At which biaxial strain in its plane does the mean nearest-neighbour distance of Sc4CCl4O (single layer) come to 2.3839 Å, within 0.0010 Å? This was determined from PBEsol calculations performed in Quantum ESPRESSO. Runs are available at 0, +0.75, +1.5 and +3 % and at no other settings.

The first calculation, at 0 %, gave 2.3702 Å. The current result was too low, and given that stretching a crystal usually moves its atoms apart, the appropriate next setting was +0.75 %. This run returned 2.3769 Å.

A straight line through the last two points reaches the target at about +1.53 %. The nearest available setting is +1.5 %, which gave 2.3837 Å. With 2.3837 Å at +1.5 %, the target was met. In total, three runs were required.